We search 11 crystals of space group Cm that contain phosphorus for one with a volume per atom of 22.91 Å³ to within 0.20 Å³. Candidates are calculated one after another using GFN1-xTB in tblite 0.8.0. The table below lists the known mean atomic mass of every candidate.

```
candidate      mean atomic mass (u)
Al4SbAsP2                      45.8
Al2InAsP2                      50.9
AlGa3In2As3P3                  65.3
Ga4SbAsP2                      67.2
B4P3N                          18.8
AlGa2In2AsP4                   59.5
In7As3P4                       82.3
Ga5InAs3P3                     65.1
AlInAsP                        61.9
In4SbAsP2                      89.7
Al8SbP7                        34.7
```

The choice of the next candidate follows a tendency seen in earlier results for crystals of space group Cm that contain phosphorus, where a higher mean atomic mass mostly goes with a larger volume per atom.

A first calculation for Ga4SbAsP2 yields 24.30 Å³. This is too high, so a crystal with a lower mean atomic mass comes next: AlInAsP, whose mean atomic mass is 61.9 u. It gives 23.61 Å³. The last two results define a straight line that reaches the target at a mean atomic mass of about 56.5 u. The nearest candidate still available is AlGa2In2AsP4, with 59.5 u, and its result is 23.47 Å³. The value exceeds the target, so we turn to a lower mean atomic mass and calculate Al2InAsP2 (50.9 u), which yields 22.88 Å³. This value agrees with the target of 22.91 Å³ within the tolerance, so this crystal is the one looked for.